The question was which of these 12 films that contain vanadium has a density of states near the Fermi level of 0.28 states/eV per atom, give or take 0.03 states/eV per atom. I ran the candidates one by one with r2SCAN in the unnamed code.

Earlier calculations give the mean nearest-neighbour distance for each candidate:

| candidate | crystal structure | film | mean nearest-neighbour distance (Å) |
|---|---|---|---|
| V2CoRuGe2(100) | Pmn2_1 | 3.8 Å | 2.3257 |
| ZrTiVN3(11-20) | P3m1 | 4.6 Å | 2.0168 |
| VO2(100) | Pnma | 13.9 Å | 1.8239 |
| V3GeN(110) | Cmcm | 5.7 Å | 2.0055 |
| Nb2VSn(010) | Ama2 | 7.3 Å | 2.5624 |
| VRh5Ir3(100) | – | 8 Å, Ir at the surface | 2.5754 |
| V2AlC(10-10) | P6_3/mmc | 12.5 Å | 2.1623 |
| VP(10-10) | NiAs type | 13.4 Å | 2.3512 |
| TaVC2(10-10) | R-3m | 3.6 Å | 2.0232 |
| TaNb3V2C6(100) | C2/m | 9.2 Å | 2.0966 |
| VIr3(311) | Cu3Au type | 4.6 Å | 2.5136 |
| V6Mo(11-20) | R-3 | 11.1 Å | 2.4832 |

The choice follows a trend seen for films that contain vanadium: where the mean nearest-neighbour distance is larger, the density of states near the Fermi level is mostly higher too.

The first candidate was VRh5Ir3(100). Its density of states near the Fermi level came out at 1.09 states/eV per atom.

The result was above the target. So I went to a smaller mean nearest-neighbour distance and chose V3GeN(110) (2.0055 Å). That gave 0.70 states/eV per atom.

The value was too high, so the next candidate needed a smaller mean nearest-neighbour distance. VO2(100) has 1.8239 Å. Its result was 0.27 states/eV per atom.

This one fits, so I stopped here.